### Which of the crystals of space group Fm-3m that contain oxygen has the wanted volume per atom

Which of 12 crystals of space group Fm-3m that contain oxygen has a volume per atom of 13.11 Å³, within 0.10 Å³? To find out, I calculated the volume per atom for one candidate at a time. I used PBE in the unnamed code.

The mean atomic mass does not need to be calculated. The table lists it for every candidate.

```json
[
  {"candidate": "LiOsGe2O6", "mean atomic mass (u)": 43.84},
  {"candidate": "La2CoSnO6", "mean atomic mass (u)": 55.15},
  {"candidate": "ZrSnPb2O6", "mean atomic mass (u)": 72.03},
  {"candidate": "Sr2HfSnO6", "mean atomic mass (u)": 56.84},
  {"candidate": "KLaZr2O6", "mean atomic mass (u)": 45.64},
  {"candidate": "Sr2ZrSnO6", "mean atomic mass (u)": 48.12},
  {"candidate": "KScTi2O6", "mean atomic mass (u)": 27.58},
  {"candidate": "KLaTi2O6", "mean atomic mass (u)": 36.97},
  {"candidate": "ScHg2SbO6", "mean atomic mass (u)": 66.39},
  {"candidate": "KLaHf2O6", "mean atomic mass (u)": 63.10},
  {"candidate": "LiOsSi2O6", "mean atomic mass (u)": 34.93},
  {"candidate": "La2HfCoO6", "mean atomic mass (u)": 61.12}
]
```

We use a trend to guide the search. For crystals of space group Fm-3m that contain oxygen, earlier results link a higher mean atomic mass to a larger volume per atom in most cases.

The search begins with KScTi2O6. Its volume per atom is 11.61 Å³.

The last result is below the target. So I looked for a higher mean atomic mass. LiOsGe2O6 has a mean atomic mass of 43.84 u and gives 11.44 Å³.

With LiOsGe2O6, the search moved in the wrong direction. This goes against the rule of thumb. Other things besides the mean atomic mass must matter. The next step follows. Since the value is too low, the search moves to a higher mean atomic mass. The next candidate is KLaHf2O6, with 63.10 u. It gives 14.20 Å³.

From the last two results, a straight line points to a mean atomic mass near 55.49 u. Among those left, La2CoSnO6 has the closest value, 55.15 u. The calculation gives 13.06 Å³.

La2CoSnO6 gives 13.06 Å³, which is close enough to 13.11 Å³. The whole search used four runs.